Finding the pressure at which TaNi2 (I4/mmm) reaches a chosen density

Here the aim is to adjust the pressure until the density of TaNi2 (I4/mmm) comes within 0.020 g/cm³ of 13.401 g/cm³. Each run is a calculation with PBEsol in VASP 6.6.1. Only the settings 0, 3, 6 and 9 GPa are available for the calculations.

To begin with, we try 0 GPa, and the result is 12.928 g/cm³. The value so far is too low. We know that pressure raises the density, so the next setting to try is 6 GPa. It gives 13.246 g/cm³.

Assuming a straight line through the two most recent points, we expect the target at about 8.9 GPa. The run at 9 GPa, the nearest available setting, gives 13.394 g/cm³. Since this value is close enough to the target of 13.401 g/cm³, the search is complete. It took three runs.

The table below lists all the runs described above, in the order in which they were carried out.

```
pressure (GPa)	density (g/cm³)
0	12.928
6	13.246
9	13.394
```